**Zr2AlN (P6_3/mmc): mean nearest-neighbour distance controlled by thickness of a film with (10-10) faces**

The question is which thickness of a film with (10-10) faces gives Zr2AlN (P6_3/mmc) a mean nearest-neighbour distance of 2.39 Å, allowing 0.01 Å. It is settled by PET-OMat-S calculations in UPET. The data cover the settings 5.6, 8.5, 11.3 and 14.1 Å and no others.

The search begins at 5.6 Å, with a result of 2.34 Å. Too low a value at the very first setting, which lies at one end of the range, leaves settings on one side only. Of these, 8.5 Å is tried next and gives 2.37 Å. A further step in the same direction, to 11.3 Å, returns 2.39 Å. Here the result is close enough to 2.39 Å to fall within the tolerance, which ends the search.